The question here is at which pressure the c-axis Drude plasma energy of NiAs (NiAs type) reaches 6.92 eV, within 0.02 eV, and we answer it with PBEsol calculations in VASP. What we have to work with is a fixed set of settings, namely 0, 5, 10 and 15 GPa.

Our opening run at 15 GPa yields 7.02 eV. The first run lay at the limit of the available settings, and its value is too high. Of the settings left, 5 GPa is taken next. The result is 6.73 eV.

Drawing a straight line through the last two points puts the target near 11.6 GPa, so we go to 10 GPa, the closest available setting, and get 6.92 eV. So we have hit the target of 6.92 eV within the tolerance, and it took three runs in total.